The biaxial strain in the (010) plane required for a target density of ZrTiSi4 (F222)

The task is to find the biaxial strain in the (010) plane at which ZrTiSi4 (F222) has a density of 4.45 g/cm³, within 0.01 g/cm³, using optB86b-vdW in VASP. Calculations are available only at the following settings: -1.6, -0.8, 0, +0.8 and +1.6 %.

The first run, at 0 %, gives 4.51 g/cm³.

The result is too high, and because stretching a crystal usually lowers its density, the next setting is +0.8 %. It yields 4.45 g/cm³.

The target of 4.45 g/cm³ is thus met within the tolerance, and the search stops here.